The aim is to find the volume per atom that brings the pressure of BaS (rock salt) to 0.0 GPa within 0.1 GPa. We calculate this with RPBE+D4 in the unnamed plane-wave code. We compute this quantity only at 31.621, 32.28, 32.707 and 32.939 Å³.

The first run, at 32.28 Å³, gives 0.9 GPa. The value so far is too high. Since a smaller volume means a higher pressure, the next run uses 32.707 Å³, which gives 0.3 GPa. A linear estimate from the last two runs puts the target near 32.92 Å³, so we run at 32.939 Å³, the closest available setting, and obtain 0.0 GPa. The result meets the tolerance, and no further runs are needed.

We summarize all of these runs below, in the order in which they were made.

| volume per atom (Å³) | pressure (GPa) |
|---|---|
| 32.28 | 0.9 |
| 32.707 | 0.3 |
| 32.939 | 0.0 |